Calculations with PBEsol, performed with VASP, are used to establish at which share of P replaced by As the mean nearest-neighbour distance of Fe3NiP2 (Pmn2_1) comes to 2.25 Å within 0.01 Å. The settings open to calculation are restricted to 0, 25, 50, 75 and 100 %.

The search is begun at 0 %, where 2.17 Å is obtained. The first run was made at the outermost setting available, and the value it gave lies below the target. Only settings on one side therefore remain, and the next run is made at 25 %, which gives 2.20 Å. A linear estimate from the last two runs places the target at about 67 %. The run is therefore made at 75 %, the nearest available setting, and yields 2.25 Å. The deviation from the target of 2.25 Å is within the tolerance, so the search stops here, after three runs in all.

All runs described in the preceding paragraphs are collected in the following table, in the order in which they were performed.

\begin{tabular}{lr}
\hline
share replaced (\%) & mean nearest-neighbour distance (Å) \\
\hline
0 & 2.17 \\
25 & 2.20 \\
75 & 2.25 \\
\hline
\end{tabular}